Screening crystals of space group Fm-3m that contain nitrogen by transverse speed of sound

I look for a transverse speed of sound of 3.089 km/s, within 0.040 km/s, among 11 crystals of space group Fm-3m that contain nitrogen. Each candidate is calculated separately with MACE-MPA-0 in MACE 0.3.16.

I already have the mean atomic mass for each candidate. It is listed here:

```
candidate,mean atomic mass (u)
Ca6AuSiN2,49.4
Sc7ZrN8,32.4
Ni8CN,49.6
Fe8CN,47.3
Co8CN,49.7
TiVCo6N2,48.0
Mg2Sc6N,36.9
Ca6SiBiN2,50.6
Cr6Cu2CN,46.5
Mn8CN,46.6
Ca6Sb2AsN,57.3
```

Previous results for crystals of space group Fm-3m that contain nitrogen link mean atomic mass and transverse speed of sound. Those with a higher mean atomic mass mostly have a lower transverse speed of sound, and I choose on that basis.

I begin with Sc7ZrN8 and get a transverse speed of sound of 6.005 km/s.

That is above the target. Next is Ca6Sb2AsN, with a higher mean atomic mass of 57.3 u. Result: 2.751 km/s.

Too low a result was obtained, and the next candidate, Ca6SiBiN2, was picked for its lower mean atomic mass of 50.6 u. Its result is 3.071 km/s.

That matches 3.089 km/s, so the search ends here.